Which of 10 crystals of space group I4mm has a formation energy of -1.52 eV/atom, within 0.06 eV/atom, is examined here with MACE-MPA-0 in MACE 0.3.16, the formation energy being calculated for one candidate at a time.

The following table lists the candidates together with their mean nearest-neighbour distance, taken from earlier calculations.

```
candidate   mean nearest-neighbour distance (Å)
InCu2Au2Bi                               2.7441
ZrTi5CrN7                                2.0712
CoNiMoSi6                                2.3406
TiTaNbN3                                 2.1155
BaNi2SiGe                                2.5366
Sr3NbAlO7                                2.0952
Zr2NbCN2                                 2.2301
GaMoAs                                   2.6598
BaNi2SiPb                                2.5838
LaCo2SiGe                                2.4848
```

The choice of candidates was guided by earlier results for crystals of space group I4mm, according to which those with a larger mean nearest-neighbour distance mostly show a higher formation energy.

For InCu2Au2Bi, the first crystal calculated, the formation energy comes out as -0.05 eV/atom.

To lower the result, a crystal with a smaller mean nearest-neighbour distance is selected: CoNiMoSi6 (2.3406 Å). Its calculation yields -0.27 eV/atom.

The value is too high, and ZrTi5CrN7, having a smaller mean nearest-neighbour distance of 2.0712 Å, is therefore examined. It gives -1.54 eV/atom.

This crystal meets the target within the tolerance and is thus the one being looked for.